The biaxial strain in the (10-10) plane required for the minimum direct gap of AlInCu2O4 (P-3m1) to reach 1.227 eV, within a tolerance of 0.020 eV, is located by a series of PBE+D3(BJ) runs in VASP. The crystal structures were not relaxed in these calculations but taken from a prior relaxation with PBEsol. Calculations were restricted to -2, -1, 0, +1 and +2 %.

At 0 %, a value of 1.386 eV is obtained. As this value lies above the target and the direction of change is not yet known, a second run is performed at +2 %, giving 1.185 eV. Since the target lies between the results at 0 % and +2 %, a run at +1 % is performed next, yielding 1.284 eV. No setting meets the tolerance. The neighbouring settings +1 % and +2 % give results either side of the target of 1.227 eV, but neither lies close enough. The nearer is +2 %, with 1.185 eV, and a straight line between the two results reaches 1.227 eV at about +1.6 %.